Which biaxial strain in the (0001) plane yields a minimum direct gap of 1.39 eV (within 0.01 eV) for TiSiC2 (R3m)? We answer with PBEsol calculations in the unnamed code. The set of possible settings consists of -2, -1, 0, +1 and +2 % and nothing in between.

The first run, at 0 %, gives 1.36 eV. The value is too low. A single run cannot show the direction, so a second run at +2 % follows and gives 1.42 eV. Through the last two results, a straight line hits the target near +1.0 %. At +1 %, the nearest setting we can use, we get 1.39 eV. With this run the target 1.39 eV is met within the tolerance. The search is complete after three runs.